## Searching crystals of space group Pm that contain nitrogen for a given mean nearest-neighbour distance

Find, among 14 crystals of space group Pm that contain nitrogen, one with a mean nearest-neighbour distance of 2.1945 Å within 0.0200 Å. Each candidate is calculated in turn with r2SCAN in the unnamed code. Known beforehand is the mean atomic mass of every candidate:

| candidate | mean atomic mass (u) |
|---|---|
| YAl2GaN4 | 34 |
| Ta2AlCN2 | 71 |
| Al4Ga2In2As5N3 | 56 |
| Si5SnN8 | 27 |
| Si2Ge3SnN8 | 36 |
| YSc4InN6 | 39 |
| AlGa2InPN3 | 44 |
| Al2GaBN4 | 24 |
| Sc4AlInN6 | 34 |
| Si3Ge3N8 | 30 |
| Al2Ga4In2As5N3 | 61 |
| Hf5WMo2N8 | 86 |
| Ge5SnN8 | 42 |
| Sc4AlGaIn4N10 | 44 |

Earlier results for crystals of space group Pm that contain nitrogen show that a higher mean atomic mass mostly goes with a larger mean nearest-neighbour distance. This guides the choice.

Calculating Si2Ge3SnN8 first yields a mean nearest-neighbour distance of 1.7935 Å. The result is below the target, so we move to a higher mean atomic mass and take Ta2AlCN2, at 71 u. Result: 2.0723 Å. A straight line through the last two results puts the target at a mean atomic mass of about 86 u. Of the crystals left, Hf5WMo2N8 comes nearest (86 u), and it gives 2.2102 Å. Its value matches 2.1945 Å within the tolerance, so this is the crystal looked for.